The search ran over 11 crystals that contain silicon, looking for a shear modulus of 50.5 GPa within 4.0 GPa. Candidates were calculated one after another with PET-OMat-S in UPET.

The table below gave the volume per atom for every candidate, taken from earlier calculations.

| candidate | volume per atom (Å³) |
|---|---|
| Ni3PdPt4Si8 (Pm) | 14.1 |
| Ni2Ru2Si3Ge (Pm) | 13.3 |
| Pd2Pt4Si2Ge (Immm) | 16.2 |
| SiGeSn3 (Pm) | 30.5 |
| ZrSi2N3 (P-3m1) | 9.5 |
| Si7GeSn4 (Cm) | 25.4 |
| VCr3Si4 (R3) | 12.4 |
| HfWSi (P3m1) | 18.0 |
| Zr2HfNbSi4 (Pm) | 17.0 |
| NbReSi4 (C2/m) | 13.9 |
| SiGe9 (Imm2) | 23.5 |

The choice was guided by earlier results for crystals that contain silicon, where those with a larger volume per atom mostly had a lower shear modulus.

Our first calculation was for SiGeSn3 and gave a shear modulus of 27.0 GPa. Since the result was below the target, we moved to a smaller volume per atom and took Si7GeSn4 (25.4 Å³), which gave 34.3 GPa. We drew a straight line through the last two points, which hit the target at a volume per atom of about 14.1 Å³. The closest remaining candidate was Ni3PdPt4Si8 (14.1 Å³), and it came out at 66.6 GPa. A straight line through the last two results put the target at a volume per atom of about 19.7 Å³. Of the crystals left, HfWSi came nearest, with 18.0 Å³, and it gave 49.6 GPa. So this crystal was the one, and the search ended.